The question is at which strain along [100] under uniaxial stress the mean nearest-neighbour distance of ZrHfTa2O8 (Pm) reaches 2.057 Å, within 0.001 Å. I answered it with PBEsol calculations in VASP 6.6.1. Runs are possible only at -4.5, -3, -1.5 and 0 %.

At −4.5 %, the first run gives 2.054 Å. The value so far is too low. Since stretching a crystal usually moves its atoms apart, the next run was −1.5 %, which gave 2.060 Å.

The last two runs give a linear estimate of about −3.0 %. The next run is at −3 %, the nearest setting, and gives 2.057 Å. That is within the tolerance of the target, so the search ends here.